### Search over pressure for the lattice parameter c of MgZn4O5 (R3m)

At which pressure does MgZn4O5 (R3m) have a lattice parameter c of 38.9404 Å? Tolerance 0.0700 Å. Runs use rigid-ion Morse in LAMMPS. Settings are limited to 0, 5, 10 and 20 GPa. Other values cannot be run.

Started at 0 GPa. Result: 39.3771 Å.

10 GPa is next, because pressure usually shortens the lattice parameters and the value so far is too high. It gives 38.6123 Å.

By a straight line through the last two points, the target lies at about 5.7 GPa. The run at 5 GPa, the closest setting available, gives 38.9634 Å.

Result at 5 GPa is 38.9634 Å. That meets 38.9404 Å. Stopping here.